For AlAs (zinc blende), the biaxial strain in the plane normal to [001] is changed until the volume per atom is 23.72 Å³, within 0.04 Å³. All runs are done with PBE in the unnamed plane-wave code. Only the values -4.9, -4.02, 0, +0.38, +1.21, +1.66 and +3.74 % can be sampled in the calculations.

We start at +0.38 %. The result is 23.59 Å³.

The value so far is too low. We know that stretching a crystal usually gives it more volume. The next run therefore used +1.66 %. It gave 23.89 Å³.

From a straight line through the last two points, the target lies at about +0.93 %. The run at +1.21 % gives 23.79 Å³.

None of the available settings fits. The target of 23.72 Å³ lies between the results of the neighbouring settings +0.38 % and +1.21 %. Neither is close enough. The best is +1.21 %, which gives 23.79 Å³. By a straight line, the target would be reached at about +0.92 %.